Tuning the strain normal to the plane of AlGaInN3 (P3m1) by biaxial strain in the (11-20) plane

At what biaxial strain in the (11-20) plane does AlGaInN3 (P3m1) attain a strain normal to the plane of −0.4 %, to within 0.1 %? Calculations with PBE in Quantum ESPRESSO 7.5 are used to answer this. Calculations are available only at the following settings: -1.5, -0.75, +0.75 and +1.5 %.

The initial setting is −0.75 %. This gives 0.4 %.

The result up to this point is too high. Given that a crystal that is stretched in a plane usually gets thinner across it, the setting +0.75 % is examined next. It gives −0.4 %. The result lies within the tolerance, so the search is concluded.